Our target is an electron affinity of 3.845 eV, within 0.050 eV, among 11 films that contain tellurium. Candidates are calculated one at a time with PBE+D3(BJ) in VASP. Before the calculations reported here, each structure was relaxed with PBEsol.

For reference, the table below lists the band gap of each candidate, taken from earlier calculations.

| candidate | crystal structure | film | band gap (eV) |
|---|---|---|---|
| Cd3Te2Se(100) | I-4m2 | 6.7 Å | 1.381 |
| ZnCdTe2(110) | I-42d | 11.1 Å | 1.556 |
| CdTe(10-10) | P3_121 | 13.1 Å | 0.616 |
| ZnCd2Te3(11-20) | P3m1 | 4.5 Å | 2.116 |
| Be2Cd3TeS4(100) | I-4m2 | 7.7 Å | 0.708 |
| GaCuTeS(11-20) | R3m | 6.0 Å | 0.301 |
| ZnTe(10-10) | wurtzite | 7.4 Å | 1.812 |
| KNaLi2Te2(110) | Pmma | 4.6 Å | 2.088 |
| InTe(010) | C2/m | 8.9 Å | 0.553 |
| ZnHg2Te2Se(100) | Imm2 | 6.6 Å | 0.798 |
| Cd5TeSeS3(11-20) | R3m | 8.5 Å | 1.468 |

Among films that contain tellurium, a larger band gap has mostly gone together with a smaller electron affinity in earlier results. This trend guides which candidate we try next.

The search starts with KNaLi2Te2(110), which gives 1.842 eV.

To bring the result up, we pick a crystal with a smaller band gap, namely GaCuTeS(11-20) (0.301 eV), and obtain 4.591 eV.

A straight line through the last two results puts the target at a band gap of about 0.786 eV. Of the candidates left, ZnHg2Te2Se(100) comes nearest, with 0.798 eV, and it gives 4.189 eV.

From a linear estimate based on the last two results, the target corresponds to a band gap near 1.223 eV. The closest remaining candidate is Cd3Te2Se(100) (1.381 eV), which yields 3.867 eV.

This is close enough to 3.845 eV to satisfy the tolerance, and we take this crystal as the result.